At which biaxial strain in the (0001) plane does the band gap of ScInN2 (R-3m) hit 1.775 eV, within 0.006 eV? We find out by running WC calculations in GPAW. We can run the calculations at -0.75, 0, +0.75 and +1.5 % and at no other settings.

The first run, at 0 %, gives 1.841 eV. Too high so far. One run is not enough to know which way to go, so a second one at +1.5 % follows, giving 1.904 eV. That was the wrong direction, so the following run is at −0.75 % instead. It gives 1.776 eV. Good enough: it is inside the tolerance band around 1.775 eV, so no further runs are needed.

For reference, here are all the runs described above, in the order they were made:

```
strain (%)	band gap (eV)
0	1.841
1.5	1.904
-0.75	1.776
```